The question was which of 11 crystals that contain tellurium had a maximum instantaneous d-shell moment of 2.033 μB, within 0.040 μB. We calculated the maximum instantaneous d-shell moment one candidate at a time, with PBEsol+DMFT in w2dynamics. The crystal structures had been relaxed with r2SCAN+D3(BJ) before these calculations. The calculations assume a paramagnet at 600 K.

Earlier calculations gave the maximum lasting d-shell moment of each candidate. The table lists them.

| candidate | max. lasting moment of a d shell (μB) |
|---|---|
| TiTe2 (P6_3/mmc) | 0.107 |
| Ti2VTe2S4 (C2/m) | 1.989 |
| TiTe3 (P2_1/m) | 0.038 |
| HfTiVTe2S4 (Cm) | 2.105 |
| Hf2NbTe6 (P-31m) | 0.407 |
| PdTeSe (P3m1) | 0.038 |
| Hf3TiTe8 (R-3m) | 0.188 |
| TiGeTe6 (C2/m) | 0.065 |
| ZrTiTe4 (P2/m) | 0.131 |
| VTe2 (P6_3/mmc) | 0.796 |
| TiTeSe (P2_1/m) | 0.092 |

For crystals that contain tellurium, earlier data linked maximum lasting d-shell moment and maximum instantaneous d-shell moment. A larger maximum lasting d-shell moment mostly came with a larger maximum instantaneous d-shell moment. That guided which candidate we tried. First came PdTeSe. Its maximum instantaneous d-shell moment was 0.867 μB. The value fell short, so we moved to a larger maximum lasting d-shell moment. HfTiVTe2S4, at 2.105 μB, gave 2.500 μB. Above the target. A crystal with a smaller maximum lasting d-shell moment was needed. We took VTe2 (0.796 μB), which gave 2.012 μB. This crystal met the target of 2.033 μB. The search ended.